Calculations with r2SCAN in the unnamed code are made one candidate at a time, to find which of 11 zinc-doped crystals has a change in volume per atom of -3.21 %, within 0.06 %. Previous calculations supply the distance to the site's neighbours for all of the candidates, collected here.

\begin{tabular}{lrrr}
\hline
candidate & crystal structure & defect & mean distance to neighbours (Å) \\
\hline
ScAlIn2O6 & R3 & Zn-doped, cell of 40 atoms & 2.0762 \\
LaGaSe2O & Pca2\_1 & Zn-doped, cell of 40 atoms & 2.4418 \\
TlBiTe2 & R-3m & Zn-doped, cell of 28 atoms & 3.2129 \\
Al5GaAs3P3 & P3m1 & Zn-doped, cell of 48 atoms & 2.4200 \\
Ag2Au7 & P-31m & Zn-doped, cell of 27 atoms & 2.8645 \\
ScGaCu2O4 & P-3m1 & Zn-doped, cell of 32 atoms & 2.1224 \\
HfCo4Ge6 & I-42m & Zn-doped, cell of 33 atoms & 2.4202 \\
Y2AlSi2 & Immm & Zn-doped, cell of 35 atoms & 2.5309 \\
Al8SbAs7 & C2 & Zn-doped, cell of 32 atoms & 2.4914 \\
GaCu6Sn & P-6m2 & Zn-doped, cell of 48 atoms & 2.6450 \\
MgB2 & P6/mmm & Zn-doped, cell of 72 atoms & 2.4875 \\
\hline
\end{tabular}

Earlier results for zinc-doped crystals show that those with a larger distance to the site's neighbours mostly have a smaller change in volume per atom, which helps guide the choice.

To begin, Zn-doped Al8SbAs7 is calculated. Its change in volume per atom is -0.16 %.

Too high, then. Next is Zn-doped TlBiTe2, whose distance to the site's neighbours of 3.2129 Å is larger, and it yields -3.17 %.

This is the crystal the search was looking for, found after two runs.